# Target minimum direct gap of K2Te (antifluorite): scan over biaxial strain in the (001) plane

The task was to find the biaxial strain in the (001) plane at which the minimum direct gap of K2Te (antifluorite) reached 3.069 eV, within 0.005 eV. This was answered with calculations using HSE06@PBE in GPAW. The crystal structures had been relaxed beforehand with PBEsol. Only the settings -2, -1, 0, +1 and +2 % were accessible to the calculations.

We started at +1 %, which gave 2.983 eV. This came out too low, but one run alone did not show the direction, so a second run followed at −1 %, giving 3.060 eV.

The result improved but still missed the target, so the search moved further, to −2 %, giving 3.085 eV. The results for −2 % and −1 % lay on opposite sides of 3.069 eV, and these two settings are next to each other in the list, so no further setting was left to try. Neither result was within the tolerance. The closest was −1 %, giving 3.060 eV, and a straight-line estimate between them came to about −1.4 %.